To find out which biaxial strain in the (11-20) plane gives PbSnS2 (R-3m) a volume per atom of 24.04 Å³, within 0.03 Å³, we carry out a series of LDA calculations in CP2K. Calculations are available only at the following settings: 0, +0.5, +1 and +1.5 %.

At 0 %, the first run gives 23.79 Å³. With the result too low, we can rely on a simple physical fact: stretching a crystal usually gives it more volume. The setting that this suggests next is +1 %, and it gives 24.09 Å³. With the target enclosed by the results at 0 % and +1 %, we choose +0.5 % between them and obtain 23.94 Å³. Between +0.5 % and +1 % the result passes through 24.04 Å³, but no available setting lies close enough to it. The best we can offer is +1 %, which gives 24.09 Å³. If the results change linearly between the two settings, the target would be met at about +0.83 %.